The goal was to find, among 11 crystals that contain fluorine, a crystal with a volume per atom of 15.70 Å³, give or take 0.20 Å³. Candidates were calculated one by one with PBE+U in VASP 6.6.1.

The known mean atomic mass of the candidates is shown in the following table.

```
candidate            mean atomic mass (u)
CsK2Ni3F9 (R-3m)                    37.21
Rb2KNi2F7 (I4/mmm)                  38.37
Li6TiCr2F18 (P-3m1)                 19.83
KMn2Tl2F7 (I4/mmm)                  57.56
Zn2FeAgF7 (Imma)                    38.86
Cs2Ni3PbF12 (R-3m)                  48.73
Na2MnF6 (P-3m1)                     23.88
Ba3VF10 (Cmcm)                      46.64
KVTl2F6 (P-1)                       61.28
LiCdFeF6 (P-31c)                    32.13
Mn3As4O6F6 (I-43m)                  35.50
```

Earlier results for crystals that contain fluorine showed that those with a higher mean atomic mass mostly had a larger volume per atom, and this guided the choice. First came Cs2Ni3PbF12, and its volume per atom turned out to be 17.17 Å³. Since the value was above the target, Zn2FeAgF7 was tried next, with a lower mean atomic mass of 38.86 u. The result was 13.12 Å³. A linear estimate from the last two results pointed to a mean atomic mass of roughly 45.15 u. The closest candidate left was Ba3VF10 (46.64 u), which gave 15.72 Å³. With that result, the search had found its crystal after three runs.